Matching a set formation energy within a group of crystals that contain molybdenum

A formation energy of 0.27 eV/atom, within 0.06 eV/atom, is sought among 9 crystals that contain molybdenum. Candidates are calculated one after another with AM05 in SIESTA 5.4.2.

The table lists the candidates with their mean nearest-neighbour distance. The values come from earlier calculations.

| candidate | mean nearest-neighbour distance (Å) |
|---|---|
| NbMoCN (P3m1) | 2.191 |
| Ti3Mo3Si5 (Cm) | 2.439 |
| Ti3Mo3C5 (Cm) | 2.056 |
| TaMoC2 (P4/mmm) | 2.193 |
| KMoO4 (I4_1/a) | 1.947 |
| AlMoN2 (P3m1) | 1.907 |
| W2MoO9 (P-3m1) | 1.902 |
| CoMo (CsCl type) | 2.563 |
| TiNbMo2N4 (Pmmm) | 2.126 |

Earlier results for crystals that contain molybdenum show that those with a larger mean nearest-neighbour distance mostly have a higher formation energy. This trend guided the choice of candidates. AlMoN2 is calculated first. Its formation energy comes out as -0.78 eV/atom. This is too low. A crystal with a larger mean nearest-neighbour distance is next. This is TaMoC2, with a mean nearest-neighbour distance of 2.193 Å. It gives -0.31 eV/atom. A linear estimate from the last two results gives a mean nearest-neighbour distance of about 2.546 Å. The closest remaining crystal is CoMo, at 2.563 Å. Its result is 0.29 eV/atom. This crystal is the one sought. The search needed three runs in total.